I look among 10 crystals of space group P4/mmm that contain palladium for one with a minimum optical phonon frequency of 125 cm⁻¹, within 4 cm⁻¹. Each candidate is calculated separately with PBE in SIESTA. Before starting, I list the volume per atom of the candidates, which earlier calculations have already provided.

| candidate | volume per atom (Å³) |
|---|---|
| FePd | 13.90 |
| PdPt | 15.38 |
| Mg2AgPd | 17.54 |
| Cu2AgPd | 14.24 |
| ZnPd | 14.37 |
| Tl2PdCl4 | 30.96 |
| MnFePd2 | 14.54 |
| Rb2PdCl4 | 32.46 |
| Ga2PdPt | 15.48 |
| Mg2ZnPd | 16.95 |

Earlier results for crystals of space group P4/mmm that contain palladium show that those with a larger volume per atom mostly have a lower minimum optical phonon frequency. I use this to choose the next candidate.

My first calculation is for Rb2PdCl4, which gives 68 cm⁻¹.

The result is below the target. I therefore choose Mg2AgPd, with a smaller volume per atom of 17.54 Å³, and get 100 cm⁻¹.

Too low. The next candidate should have a smaller volume per atom, so I pick FePd (13.90 Å³), which gives 173 cm⁻¹.

From a linear estimate through the last two results, I expect the target near a volume per atom of 16.29 Å³. The closest remaining candidate is Mg2ZnPd, at 16.95 Å³. It yields 126 cm⁻¹.

The result for Mg2ZnPd is 126 cm⁻¹, which meets the target. I stop here after four runs.